Mg3ZnTe4 (P-43m): density against biaxial strain in the (111) plane

We look for the biaxial strain in the (111) plane at which Mg3ZnTe4 (P-43m) has a density of 4.28 g/cm³. A deviation of up to 0.01 g/cm³ is accepted. Each run is a PET-OMat-S+D3(BJ) calculation with UPET. Only the settings -2, -1, 0, +1 and +2 % are available for runs.

Starting point: 0 %. This gives 4.23 g/cm³. The last result is too low. The relevant physics is that stretching a crystal usually lowers its density. −1 % lies on the side this suggests. Its result is 4.28 g/cm³. The result falls within the tolerance. The search is done, with two runs in total.